The search looks among 13 crystals of space group P4/mmm that contain oxygen for one with a Debye temperature of 473.5 K ± 7.0 K. Candidates are calculated one by one with MACE-MPA-0 in MACE. Already available is the mean atomic mass of every candidate, as shown below.

```
candidate   mean atomic mass (u)
BaPdO2                        69
Mg2ZnHgO4                     47
Ba2TaIrO6                     74
Ba3ZrNb2O9                    56
BaHf2PbO6                     80
KLaTi2O6                      37
Ba2GePbO6                     65
AlCoBi2O6                     60
Ba2GaSbO6                     56
BaNbPO2                       59
Mg2HfTiO6                     37
LaYTi2O6                      42
RbYHf2O6                      63
```

Among crystals of space group P4/mmm that contain oxygen, a higher mean atomic mass has mostly gone with a lower Debye temperature in earlier results, and the search uses this as a guide. For BaHf2PbO6, the first candidate, the Debye temperature comes out at 427.4 K. The result falls short of the target. Moving to a lower mean atomic mass, we take Ba2TaIrO6 (74 u), which gives 395.8 K. Against expectation, Ba2TaIrO6 moves the result away from the target. The mean atomic mass is therefore not the only factor, and further candidates follow. To bring the value up, AlCoBi2O6 is chosen for its lower mean atomic mass of 60 u. It yields 455.6 K. That is too low, so a crystal with a lower mean atomic mass comes next: Ba3ZrNb2O9, with a mean atomic mass of 56 u. It gives 470.6 K. This crystal fits the requirement within the tolerance, which completes the search after four runs.